The question is at which biaxial strain in its plane the film height of Hf2TiSe3S3 (single layer) reaches 2.940 Å, within 0.006 Å. I answered it with PBE calculations in VASP 6.6.1. The runs are limited to 0, +1, +2 and +3 %.

The first run, at 0 %, gives 2.992 Å. My first run sat at the very end of the available settings. Its value came out too high. So the search can only move in one direction. I ran +1 % next. The result is 2.961 Å. The linear estimate from the last two runs is about +1.7 %. I used +2 %, the closest setting, and got 2.929 Å. Between the neighbouring settings +1 % and +2 %, the result passes through 2.940 Å. Neither of them lands within the tolerance, though. +2 % comes closest, with 2.929 Å. If the result changed linearly between them, the target would sit at roughly +1.7 %.

Below are all the runs I just described, in the order they were made.

```
strain (%)  height (Å)
0                2.992
1                2.961
2                2.929
```